PBEsol calculations in Quantum ESPRESSO 7.5 are used to identify, among 12 crystals of space group Imm2 that contain sulfur, a crystal whose effective electron mass equals 0.21 mₑ within 0.01 mₑ. One candidate is calculated at a time. For each candidate, the band gap obtained in earlier calculations is summarised in the table below.

<table>
<tr><th>candidate</th><th>band gap (eV)</th></tr>
<tr><td>Zn2HgSe2S</td><td>0.354</td></tr>
<tr><td>Cd7Se6S</td><td>0.476</td></tr>
<tr><td>MgZn4Se4S</td><td>1.458</td></tr>
<tr><td>Cd5Te2Se2S</td><td>0.398</td></tr>
<tr><td>Zn2BeSe2S</td><td>2.008</td></tr>
<tr><td>Zn3Se2S</td><td>1.423</td></tr>
<tr><td>Cd3Se2S</td><td>0.570</td></tr>
<tr><td>Zn5TeSe2S2</td><td>1.051</td></tr>
<tr><td>Mg3Se2S</td><td>2.609</td></tr>
<tr><td>ZnCd2SeS2</td><td>1.002</td></tr>
<tr><td>MgCd2SeS2</td><td>1.450</td></tr>
<tr><td>Zn5TeSe3S</td><td>1.013</td></tr>
</table>

In previous results for crystals of space group Imm2 that contain sulfur, the band gap and the effective electron mass tend to rise together, so a larger band gap is taken to indicate a larger effective electron mass when candidates are selected.

Zn2BeSe2S is calculated first and gives 0.17 mₑ. The result lies below the target, and the next candidate is therefore Mg3Se2S, whose band gap is larger at 2.609 eV. A value of 0.21 mₑ is obtained. This crystal is therefore the one sought, and the search was ended after two runs.